A crystal with the wanted maximum zone-centre phonon frequency without LO shift among crystals of space group Pc that contain oxygen

Using MACE 0.3.16 with MACE-MPA-0, candidates among 11 crystals of space group Pc that contain oxygen are calculated one by one until one has a maximum zone-centre phonon frequency without LO shift of 723.0 cm⁻¹, within 10.0 cm⁻¹.

Each candidate already has a calculated bulk modulus. These are:

```
candidate  bulk modulus (GPa)
SnSiO4                   38.2
HfWO4                   186.5
Na2BeSiO4                89.0
TaSbP4O10                44.4
BeAg2SiO4               115.2
NaLiAl2O4                70.8
LuTaO4                  148.9
HfVO4                   191.4
TaAsP4O10                41.1
ZrGeO4                  166.8
TaBiP4O10                43.4
```

Among crystals of space group Pc that contain oxygen, a higher bulk modulus mostly goes with a lower maximum zone-centre phonon frequency without LO shift, according to earlier results. The choice follows this. For TaBiP4O10, taken first, the maximum zone-centre phonon frequency without LO shift is 919.2 cm⁻¹. The result is above target. Next comes BeAg2SiO4, whose bulk modulus is higher at 115.2 GPa, and it gives 911.2 cm⁻¹. To bring the value down, HfVO4 is chosen (bulk modulus 191.4 GPa, higher). Result: 656.6 cm⁻¹. On a linear estimate, the required bulk modulus is about 171.5 GPa. The nearest remaining crystal, ZrGeO4 with 166.8 GPa, gives 721.9 cm⁻¹. It meets the target of 723.0 cm⁻¹. This is the crystal sought.